This memo sets out a search for the biaxial strain in the (001) plane giving Ta (bcc) a c-axis product of resistivity and mean free path of 4.369 ×10⁻¹⁶ Ω m² within 0.008 ×10⁻¹⁶ Ω m², using PBE calculations in VASP. The settings that can be calculated are -1, -0.5, +0.5 and +1 %. Values in between cannot be run.

We began at +1 %, which gives 4.162 ×10⁻¹⁶ Ω m².

Because the first setting was at the edge of the range and its value was too low, the remaining settings all lie in one direction. +0.5 % follows and returns 4.238 ×10⁻¹⁶ Ω m².

A straight line through the last two runs reaches the target at about -0.36 %. The nearest available setting is -0.5 %, which gives 4.366 ×10⁻¹⁶ Ω m².

The result is within tolerance of the target of 4.369 ×10⁻¹⁶ Ω m², and the search closes here.